**Finding the biaxial strain in the (001) plane that gives TaAlO4 (Cmc2_1) a chosen strain normal to the plane**

Task: find the biaxial strain in the (001) plane that gives TaAlO4 (Cmc2_1) a strain normal to the plane of −1.564 %, within 0.200 %. The answer comes from PBEsol calculations done in the unnamed code. The search is limited to the settings -1.5, -0.75, +0.75 and +1.5 %, since runs are possible there and nowhere else.

The search starts at +0.75 %. The result is −0.854 %. The current result is too high, and a crystal that is stretched in a plane usually gets thinner across it. The search therefore continues with +1.5 %, which gives −1.665 %. This result is close enough to the target, so no further run is needed.